## A target maximum zone-centre phonon frequency without LO shift among crystals of space group P-3m1

We are looking for a crystal among 9 crystals of space group P-3m1 whose maximum zone-centre phonon frequency without LO shift is 160 cm⁻¹ to within 6 cm⁻¹. The maximum zone-centre phonon frequency without LO shift is calculated for one candidate after another, using PBEsol in VASP 6.6.1.

Before starting, it helps to look at the bulk modulus of the candidates, which earlier calculations have already provided.

| candidate | bulk modulus (GPa) |
|---|---|
| Ge2PbTe3 | 52 |
| GaInAg2O4 | 135 |
| Ti3Ni2 | 140 |
| CoCu | 194 |
| MgPb2Se3 | 57 |
| Mg2SnS3 | 72 |
| Pb3Se2S | 56 |
| Al3Pd2 | 141 |
| NiAgSn2 | 97 |

Among crystals of space group P-3m1, earlier results show that the maximum zone-centre phonon frequency without LO shift is mostly higher when the bulk modulus is higher. This guided which candidate we tried.

1. The calculation for CoCu, the first candidate, gives 312 cm⁻¹.
2. That is too high. The next candidate should have a lower bulk modulus, so we choose Al3Pd2, with 141 GPa, and obtain 339 cm⁻¹.
3. Against the rule of thumb, Al3Pd2 takes us further from the target. The bulk modulus is clearly not the whole story, but the search goes on. Since we are above the target, we look for a lower bulk modulus. For Mg2SnS3 it is 72 GPa, and the result is 344 cm⁻¹.
4. With Mg2SnS3, the value went the wrong way, contrary to what the rule of thumb suggests. Evidently the bulk modulus alone does not decide the outcome. We carry on. We need to bring the value down, so the next crystal should have a lower bulk modulus. We pick Ge2PbTe3 (52 GPa) and get 159 cm⁻¹.

So this is the crystal that was sought, and the search ends at this point.